So for V6CN5 (P2/m), we're looking for the biaxial strain in the (001) plane where the density comes out at 6.13 g/cm³, within 0.01 g/cm³. The runs are PET-MAD-S 1.6, done in UPET. Runs are possible at -1, 0, +1 and +2 %. That's the full list.

Let's begin at 0 %. We get 6.18 g/cm³. Right now we are too high. Here is the physics: stretching a crystal usually lowers its density. That points to +2 %. The result is 6.07 g/cm³. The straight line through the last two results reaches the target near +0.9 %. So next is +1 %, the closest we have. That gives 6.12 g/cm³. That is inside the tolerance. We end the search after three runs.